**Setting pressure to obtain a target density for SrIBr (P4/nmm)**

The aim was to find the pressure at which the density of SrIBr (P4/nmm) reached 4.208 g/cm³, within 0.010 g/cm³. Calculations with LAK in VASP 6.6.1 were used to answer this. Only the settings 0, 0.5, 1 and 1.5 GPa were available for the runs.

A first calculation was made at 0 GPa. The result was 4.139 g/cm³. The run left the value too low. As pressure raises the density, the setting was moved to 0.5 GPa, and the result was 4.211 g/cm³. With the result within the tolerance around the target of 4.208 g/cm³, the search was complete after two runs. The runs, interpolated, gave about 0.479 GPa as the setting for exactly 4.208 g/cm³.